The task is to find the biaxial strain in the (100) plane giving Li2PdO2 (Immm) a density of 4.556 g/cm³, to within 0.010 g/cm³. Runs are done with PBE in VASP. Calculations can be run at 0, +1, +2 and +3 % and at no other settings.

Run 1 at 0 % gives 4.760 g/cm³.

The value so far is too high. Since stretching a crystal usually lowers its density, the next run used +1 %, which gave 4.689 g/cm³.

The last two runs, joined by a straight line, point to about +2.9 %. The nearest setting available is +3 %, which gives 4.553 g/cm³.

The result meets the target of 4.556 g/cm³ within tolerance, and the search is complete.